Target: a minimum optical phonon frequency of 139.32 cm⁻¹ (within 0.70 cm⁻¹) for NbReS4 (single layer). The biaxial strain in its plane is varied and each setting is calculated with PBEsol in GPAW 26.7.0. Calculations are available only at 0, +1.2, +2.4 and +4.8 %.

Starting at 0 %, the run gives 145.42 cm⁻¹. A value above the target at the end of the range leaves only one direction open. The run with +2.4 % comes next and gives 138.07 cm⁻¹.

The results at 0 % and +2.4 % enclose the target, so the search continues at +1.2 %, with 141.57 cm⁻¹. Neither +1.2 % nor +2.4 %, two neighbouring settings, gives a result within the tolerance, although the target of 139.32 cm⁻¹ lies between them. Setting +2.4 % is closer, with 138.07 cm⁻¹. The target would be reached at about +2.0 % on a straight line between the two.